For ScCuSi (P-62m), the question was at which share of Cu replaced by Au its formation energy would equal -0.839 eV/atom, within 0.006 eV/atom. It was answered with PBEsol calculations run in VASP. The calculations could be set up only at the following settings: 0, 33.3, 66.7 and 100 %.

The first calculation was done at 33.3 % and gave -0.764 eV/atom. Since the result was too high and a single run did not show the direction, 0 % was tried next. The value there was -0.719 eV/atom. The straight line through the two latest points met the target at about 89 %. At 100 %, the nearest available setting, the result was -0.837 eV/atom. This met the target within the tolerance. In all, three runs were made.

Every run mentioned above appears in the table below, in the order it was made.

```
share replaced (%)  formation energy (eV/atom)
33.3                                    -0.764
0                                       -0.719
100                                     -0.837
```